## Choosing the pressure for a wanted c-axis lattice thermal conductivity at 300 K of AlBSbP (P3m1)

The c-axis lattice thermal conductivity at 300 K of AlBSbP (P3m1) should come to 51.68 W/(m K), within 0.60 W/(m K). Runs with PBEsol in VASP 6.6.1 search for the pressure that gives it. Runs are possible only at 3, 6, 9 and 12 GPa.

Starting at 6 GPa gives 50.68 W/(m K). The result is too low. To find the direction, a second run is made at 3 GPa, which gives 52.09 W/(m K). This is within tolerance of the target, so the search ends.